Our search covers 10 crystals of three elements. The target is an elastic constant C44 of 88.9 GPa with a tolerance of 4.0 GPa. Each step is one calculation with PBE in the unnamed code. We start from values found in earlier calculations. The following table gives the mean nearest-neighbour distance for each candidate.

```
candidate          mean nearest-neighbour distance (Å)
Al2CoNi (Heusler)                                2.493
Zn2NiO3 (P-3m1)                                  2.140
Al2RhRu (Heusler)                                2.597
Mg4TeSe3 (R3m)                                   2.618
GaInO3 (P6_3/mmc)                                2.015
Sn4SeS7 (R3m)                                    2.613
ZrGeTe (P4/nmm)                                  2.880
Ni2PdSn (Heusler)                                2.643
Al3BiO6 (R3)                                     1.938
CdHg2Te3 (P3m1)                                  2.873
```

For crystals of three elements, earlier results suggest a pattern. Where the mean nearest-neighbour distance is larger, the elastic constant C44 is mostly lower. We let this guide the search.

We begin with Al2RhRu. Its elastic constant C44 comes out as 115.5 GPa. Too high. To bring the value down, we move to a larger mean nearest-neighbour distance. The next candidate is CdHg2Te3 with 2.873 Å, and it gives 11.1 GPa. A linear estimate from the last two results points to a mean nearest-neighbour distance of about 2.667 Å. Among the remaining crystals, Ni2PdSn is closest at 2.643 Å, and it yields 85.6 GPa. That value is near enough to the target, and we stop here with this crystal.